### Identifying, among crystals that contain magnesium, a crystal with the required refractive index at 589 nm

There are 11 crystals that contain magnesium to choose from, and the aim is a refractive index at 589 nm of 3.26, within 0.06. Each candidate's refractive index at 589 nm is computed separately at the HSE06 level in VASP.

The minimum direct gap of every candidate is already known from previous calculations. The values are as follows.

\begin{tabular}{lrr}
\hline
candidate & structure & minimum direct gap (eV) \\
\hline
MgSiAs2 & I-42d & 1.8 \\
MgSe & rock salt & 3.6 \\
Mg4ZnHgAs4 & P3m1 & 0.8 \\
Mg3BN3 & P4/mmm & 1.6 \\
Mg2SiSnAs4 & I-4 & 1.9 \\
Mg2AsP7 & P1 & 1.3 \\
Mg5CdO6 & P-6m2 & 3.3 \\
MgCuAgSiSe4 & I-4 & 1.9 \\
Mg2PN3 & Cmc2\_1 & 5.8 \\
Mg5HgSe2S4 & P3m1 & 2.2 \\
Mg2GaAgS4 & I-42m & 3.4 \\
\hline
\end{tabular}

Among crystals that contain magnesium, a larger minimum direct gap has generally gone together with a lower refractive index at 589 nm in earlier results. The search makes use of this. The first candidate is MgSiAs2, whose refractive index at 589 nm comes out at 3.17. As the result falls short of the target, the next candidate should have a smaller minimum direct gap. Mg3BN3, with 1.6 eV, yields 2.09. The result for Mg3BN3 has moved away from the target, contrary to the rule of thumb, so the minimum direct gap is evidently not all that matters. The search continues nonetheless. Being too low, the result points towards a smaller minimum direct gap. The choice falls on Mg4ZnHgAs4 (0.8 eV), which gives 4.23. A straight line through the last two results puts the target at a minimum direct gap of about 1.2 eV. Of the remaining candidates, Mg2AsP7 comes nearest (1.3 eV), and it gives 3.27. This crystal therefore meets the requirement, and the search is complete.